**The band gap of YScAlN3 (Imm2) as a function of strain along [001] under uniaxial stress, and where it meets the target**

To see at which strain along [001] under uniaxial stress YScAlN3 (Imm2) attains a band gap of 0.304 eV, within 0.010 eV, we run a sequence of calculations with LDA in VASP 6.6.1. It is worth stating the constraint explicitly: the only settings available for runs are 0, +1.2, +2.4 and +3.6 %.

A first run at +3.6 % yields 0.222 eV.

The first run used a setting at one end of the available range, and its value came out too low. Only settings on one side remain, so the next run uses +1.2 %. It gives 0.340 eV.

A straight line through the last two runs reaches the target at about +1.9 %. The nearest available setting is +2.4 %, and it gives 0.281 eV.

Here the search ends without a match. The settings +1.2 % and +2.4 % are neighbours, and the target of 0.304 eV falls between their results, but neither result lies within the tolerance. The closer of the two is +2.4 %, at 0.281 eV. A straight line between the two results would reach the target at about +1.9 %.